We look for a crystal with a minimum direct gap of 0.8 eV, within 0.1 eV, among 10 crystals that contain selenium, calculating one candidate after another with LDA in CP2K.

The mean atomic mass of each candidate is already known, and is listed below.

```
candidate,structure,mean atomic mass (u)
GaInSeS,Pmn2_1,74
MgAg2GeSe4,I-4,79
Mg3Zn5Te6Se2,R3m,83
Zn6SeS5,P3m1,53
In4Te2SeS,Pm,103
MgPbSe2,R-3m,97
MoSe2,R3m,85
Cd4Te3Se,Cm,114
Cd4Te2SeS,P-42m,102
MgZn2Se3,P3m1,65
```

Previous results for crystals that contain selenium suggest a useful rule: where the mean atomic mass is higher, the minimum direct gap is mostly smaller. The search makes use of this.

The search opens with GaInSeS, and the result is 1.2 eV. The last result is too high. Going to a higher mean atomic mass means MoSe2, with 85 u, and its result is 1.6 eV. The result for MoSe2 is further from the target than before, against the rule of thumb, which means the mean atomic mass does not tell the whole story. The search goes on regardless. To bring the value down, the next choice has a higher mean atomic mass: Cd4Te3Se, at 114 u, giving 0.4 eV. A linear estimate from the two latest results places the target at about 104 u in mean atomic mass. In4Te2SeS, at 103 u, is the closest remaining candidate, giving 0.2 eV. The result for In4Te2SeS moved away from the target, against the rule of thumb, so the mean atomic mass is not all that counts. The search goes on. To bring the value up, the next choice has a lower mean atomic mass: MgPbSe2, at 97 u, giving 0.7 eV. With that result, the search has found its crystal, after five runs.